At which biaxial strain in the (0001) plane does the volume per atom of Ni2TeS (R3m) reach 16.122 Å³, give or take 0.010 Å³? Calculations with LDA in CP2K can answer that. Only -3.6, -2.4, -1.2 and 0 % are available as settings for the runs.

The search opens at 0 %, with a result of 16.227 Å³. With the current value too high, we can use a simple physical fact. Stretching a crystal usually gives it more volume. Following this, the search moves to -2.4 % and obtains 16.024 Å³. Drawing a straight line through the last two results puts the target near -1.2 %. We take -1.2 %, the closest setting on offer, and get 16.122 Å³. With this result inside the tolerance, the search is complete after three runs.